A search among films that contain mercury for a given electron affinity

Goal: find, among 8 films that contain mercury, a crystal whose electron affinity is within 0.07 eV of 4.41 eV. The electron affinity of each candidate is calculated separately with r2SCAN+rVV10 in VASP. The geometries come from a prior relaxation with r2SCAN.

For each candidate, the band gap is known from earlier calculations:

```
candidate        crystal structure    film  band gap (eV)
Cd2HgTe2S(010)                Imm2   6.7 Å           1.02
HgS(110)               zinc blende  12.5 Å           0.69
Hg2TeSe(11-20)                 R3m   9.1 Å           0.87
ZnHg2Te3(010)                 Imm2  13.8 Å           0.89
KHgS(001)                     C2/m  21.3 Å           1.28
HgSe(110)              zinc blende  13.0 Å           0.50
MgBeHgS3(11-20)               P3m1   3.9 Å           2.84
MgHg2Te3(100)                I-4m2   9.2 Å           1.28
```

The search draws on a trend seen earlier for films that contain mercury: a larger band gap mostly comes with a smaller electron affinity. First, ZnHg2Te3(010) is calculated. Its electron affinity is 4.29 eV. Too low. Next is Hg2TeSe(11-20), whose band gap is smaller at 0.87 eV. Result: 4.45 eV. The search therefore ends: this is the crystal sought.